We are given 13 crystals that contain oxygen. We look for one whose density equals 5.630 g/cm³ to within 0.100 g/cm³. Each candidate is calculated separately with LDA in SIESTA 5.4.2. We already have the mean atomic mass for each crystal. It is shown in the table.

| candidate | structure | mean atomic mass (u) |
|---|---|---|
| Al2SnO5 | Cmcm | 32 |
| ZrGeO3 | cubic perovskite | 42 |
| Zr3HfS4O4 | Cmmm | 54 |
| Ba2MgWO6 | Fm-3m | 58 |
| AuW2SbO8 | P2 | 68 |
| HfVO4 | I-4m2 | 49 |
| BaSrZrNbO6 | P4mm | 51 |
| HfWO5 | I4mm | 63 |
| CaLi2SnO4 | P-3m1 | 30 |
| BaSrZrHfO6 | F-43m | 59 |
| ZnSnO3 | R32 | 46 |
| Mg3CdO4 | Amm2 | 31 |
| SrZrO3 | Pnma | 45 |

We can use a trend found in earlier results for crystals that contain oxygen. In these crystals, the density is mostly higher where the mean atomic mass is higher. That guides our choice. The search begins with ZnSnO3, which gives 6.890 g/cm³. Too high. Next comes Al2SnO5, with a lower mean atomic mass of 32 u. It yields 4.833 g/cm³. The result falls short of the target. The next candidate should have a higher mean atomic mass. We take ZrGeO3, whose mean atomic mass is 42 u, and obtain 5.237 g/cm³. This is too low. So we choose a crystal with a higher mean atomic mass: SrZrO3, with 45 u. It gives 5.620 g/cm³. This lies within the tolerance. The search therefore stops at this crystal.